At which pressure does the effective hole mass of Al5AgS8 (F-43m) come to 0.951 mₑ, within 0.008 mₑ? Calculations with PBE in GPAW answer this. Only the settings 0, 3, 6, 9 and 12 GPa can be run.

Run 1 at 3 GPa: 0.983 mₑ. The result is above the target. A second run at 0 GPa is needed to see which way to go, and it gives 1.062 mₑ. Reversing direction, the run at 6 GPa gives 0.947 mₑ. This satisfies the tolerance, so no further runs are needed. Total: three runs.